Using PBEsol in VASP 6.6.1, we searched for the pressure that brings the elastic constant C33 of Y (hcp) to 101.75 GPa, with a tolerance of 0.90 GPa. The set of settings we were able to run comprises 0, 1, 2 and 4 GPa and nothing else.

We began at 0 GPa and obtained 83.43 GPa. After the first run, made at an extreme of the range, came out too low, the direction of the search was fixed, and the following run at 1 GPa produced 88.05 GPa. A linear estimate from the latest two points places the target at roughly 4.0 GPa, and the run at the nearest setting, 4 GPa, returned 101.38 GPa. That is close enough to the target of 101.75 GPa, and no further runs were needed.